We search 14 crystals of space group Amm2 for an effective hole mass of 1.516 mₑ, within 0.070 mₑ. Candidates are calculated one by one with PBE in CP2K. The structures were relaxed beforehand with r2SCAN.

Each candidate's band gap, taken from earlier calculations:

```
candidate,band gap (eV)
Sr2TiPbO6,1.1
ZrTiGe2O6,2.4
TaNb2AsO10,3.0
NaLaHf2O6,3.7
NaLaZr2O6,3.4
Zr2TiPb3O9,2.7
Ba2NbBiO6,0.7
CaHf2SnO6,3.3
Zr3HfSe8,0.4
ZrHfGe2O6,2.5
Ca2TiPbO6,1.2
ZrSiGe2O6,2.7
MgSiSnO5,2.5
Hf2SnPbO6,2.3
```

In crystals of space group Amm2, a larger band gap tends to come with a larger effective hole mass. Earlier results show this, and it steers the next pick.

1. First comes Zr3HfSe8, with a result of 0.257 mₑ.
2. This lies below the target. We move to a larger band gap and pick Hf2SnPbO6 (2.3 eV). It gives 0.567 mₑ.
3. That is too low. So we take a crystal with a larger band gap: NaLaZr2O6, at 3.4 eV. It gives 1.459 mₑ.

This crystal fits. No further candidate is needed.